Calculations with MACE-MPA-0 in MACE are used to find the pressure at which the mean nearest-neighbour distance of KScZr2O6 (Amm2) equals 2.105 Å to within 0.002 Å. Within this work, runs are possible at 0, 4, 8 and 16 GPa and at no other settings.

A first run is made at 0 GPa and gives 2.111 Å. It is known that pressure usually brings the atoms closer together. With the present value too high, the next run therefore uses 8 GPa, which yields 2.092 Å. A straight line through the last two runs reaches the target at about 2.5 GPa. The nearest available setting is 4 GPa, and it gives 2.102 Å. No setting reaches the target. The neighbouring settings 0 GPa and 4 GPa give results on either side of 2.105 Å, but neither lies within the tolerance. The closer of the two is 4 GPa, with 2.102 Å. A straight line between the two results reaches the target at about 2.7 GPa.